## Searching among crystals that contain gallium for a crystal with a chosen band gap

Among 11 crystals that contain gallium, one with a band gap of 5.2 eV within 0.1 eV is sought. The calculations use r2SCAN in VASP, one candidate at a time. All structures come from an earlier relaxation with PBEsol.

The mean atomic mass is already known for each candidate and is listed below.

```
candidate       structure  mean atomic mass (u)
LuYGa2In4            Pmm2                107.83
Al2GaIn3Sb3As3         Pm                 88.18
AlGa3B2N6              Cm                 28.48
AlGaIn4P6              P1                 61.82
GaFe2AgTe4           Fmm2                 99.96
AlGa4As4P             R3m                 63.65
Mg2Al3GaO8           R-3m                 23.38
AlGa2Sb3             Imm2                 88.62
Be4GaRe             F-43m                 48.66
Sc2GaN3              Immm                 33.61
Sc2GaInO6           P-3m1                 37.04
```

Guiding the choice is a rule from earlier results for crystals that contain gallium: as mean atomic mass rises, band gap mostly falls. For the first candidate, AlGa4As4P, the band gap comes out at 1.3 eV. Since the result is too low, Mg2Al3GaO8 is chosen next for its lower mean atomic mass of 23.38 u, and it gives 5.2 eV. This crystal is the one that was looked for, and the search ends here.